### Search for the shear strain between [010] and [100] that gives PbCl2 (Pnma) a target effective hole mass

Sought: the shear strain between [010] and [100] at which the effective hole mass of PbCl2 (Pnma) reaches 2.184 mₑ, within 0.020 mₑ. This is answered by calculations with GLLB-SC in GPAW 26.7.0. A separate r2SCAN relaxation preceded these calculations. Only the settings 0, +0.75, +1.5 and +2.25 % can be used for runs.

At 0 %, the first result is 2.231 mₑ.

An extreme setting was used first and produced a result above the target. Only one side of the range is left to search. +0.75 % gave 2.115 mₑ.

The results of 0 % and +0.75 %, two neighbouring settings, lie on either side of 2.184 mₑ. Neither is within the tolerance, so no setting is found. The nearer result is that of 0 %, 2.231 mₑ. Interpolating linearly gives an estimate of about +0.30 %.